Crystals of four elements: identification of a crystal with a specified formation energy

Calculations with PBEsol in VASP were performed for one candidate at a time, to identify which of 14 crystals of four elements has a formation energy of -1.102 eV/atom within 0.070 eV/atom.

The mean nearest-neighbour distance of each candidate, taken from earlier calculations, is listed below.

| candidate | mean nearest-neighbour distance (Å) |
|---|---|
| Ba2CoCuO6 (P-3m1) | 2.0624 |
| MgCd2CoO4 (R3m) | 2.0039 |
| HfMoCN (I-4m2) | 2.1607 |
| CsK3Ag4F12 (P422) | 2.3208 |
| ZnAl2Te2Se2 (C2) | 2.4870 |
| Sr2CuTeO6 (Fm-3m) | 2.1189 |
| ZrNbSi2N4 (Cmmm) | 2.1804 |
| La2BeAs2Te (P-6m2) | 2.5689 |
| TaWMo2N2 (P2_1/m) | 2.1392 |
| In4AuPdSb4 (C222) | 2.7902 |
| MnZnTeSe (Cm) | 2.6756 |
| Nb3Co3Si2Ge (P-6) | 2.4323 |
| SrEuSiGe3 (Imm2) | 2.6619 |
| Sc4Ga3InN8 (P2/m) | 2.1199 |

The choice of candidates relied on earlier results for crystals of four elements, in which the formation energy is mostly higher where the mean nearest-neighbour distance is larger.

1. First, Sr2CuTeO6 was calculated. The result is -1.891 eV/atom.
2. Since the value falls short of the target, ZnAl2Te2Se2 was taken next because of its larger mean nearest-neighbour distance of 2.4870 Å. The result is -0.581 eV/atom.
3. A straight line through the last two results puts the target at a mean nearest-neighbour distance of about 2.3406 Å. Of the remaining candidates, CsK3Ag4F12 (2.3208 Å) comes nearest and gives -1.864 eV/atom.
4. The linear estimate from the last two results is a mean nearest-neighbour distance of about 2.4195 Å. The closest remaining candidate is Nb3Co3Si2Ge, with 2.4323 Å, and it yields -0.630 eV/atom.

The search was stopped after four runs. According to the results so far and the rule used to select candidates, the sought crystal should have a mean nearest-neighbour distance in the range 2.3208 Å to 2.4323 Å. No untried candidate lies in this range, and the closest value obtained was -0.630 eV/atom, for Nb3Co3Si2Ge.